A crystal with a lattice parameter c of 12.23 Å, within 0.03 Å, was searched for among 14 crystals of space group I-4 that contain tellurium. To this end, the lattice parameter c was computed with VASP 6.6.1, using HSE06, for one candidate at a time.

The following table gives the known mean atomic mass for each candidate.

```
candidate    mean atomic mass (u)
Cd4TeSeS2                    90.0
MgAg2SiTe4                   97.3
GaInHgTe4                   127.9
MgGaInTe4                   102.7
GaAuHg2Te4                  147.3
GaAgHg2Te4                  136.1
ZnAg2SiTe4                  102.5
CdCuAgSiTe4                 102.8
CdAg2SiTe4                  108.3
AlGaCu2Te4                   91.8
LiGaHg2Te4                  123.5
GaInCdTe4                   115.3
GaCuHg2Te4                  130.6
CoAg2SiTe4                  101.6
```

For crystals of space group I-4 that contain tellurium, earlier results indicate that the lattice parameter c is mostly larger when the mean atomic mass is higher. This relation was applied in selecting the candidates. The calculation for CdAg2SiTe4, chosen as the first candidate, yielded 12.36 Å. This result is too high, so a crystal with a lower mean atomic mass was chosen next: CoAg2SiTe4, whose mean atomic mass is 101.6 u. It gave 11.94 Å. Fitting a straight line to the last two results pointed to a mean atomic mass of about 106.2 u. Next was CdCuAgSiTe4, with 102.8 u, the nearest available. Result: 12.22 Å. This crystal matches the target of 12.23 Å within the tolerance and was accordingly taken as the result of the search.